Question: which of 8 crystals that contain lithium has a band gap on the k-point mesh of 1.07 eV, within 0.10 eV? Band gap on the k-point mesh was calculated one candidate at a time with PBE+U in VASP 6.6.1. Gaps under 0.1 eV are given as zero. For reference, here is the formation energy of every candidate, taken from earlier calculations:

| candidate | structure | formation energy (eV/atom) |
|---|---|---|
| Na3LiFeO3 | Cc | -1.654 |
| Li4EuLu3Sn4 | P6_3mc | -0.565 |
| Ca2Li5Eu2As5 | Cmcm | -0.854 |
| Rb2LiFeF6 | R-3m | -2.981 |
| Li2VOF5 | P3_1 | -2.956 |
| LiCr3Fe2O8 | R3m | -2.153 |
| LiVAs2O7 | P2_1 | -2.044 |
| Li2GdCu9 | P4/mbm | -0.112 |

The choice is guided by earlier results for crystals that contain lithium, where a higher formation energy mostly came with a smaller band gap on the k-point mesh.

Starting with Li2VOF5, the band gap on the k-point mesh comes out as 2.90 eV.

Since the value is too high, a higher formation energy is needed. Ca2Li5Eu2As5, with -0.854 eV/atom, gives 0.00 eV.

Linear estimate from the last two points: formation energy about -1.630 eV/atom. Nearest candidate left: Na3LiFeO3 at -1.654 eV/atom. Result: 1.96 eV.

Nothing found. Going by the data collected and the rule the search follows, the window for formation energy is -1.654 eV/atom to -0.854 eV/atom, and no remaining candidate sits inside it. The nearest value came from Na3LiFeO3: 1.96 eV.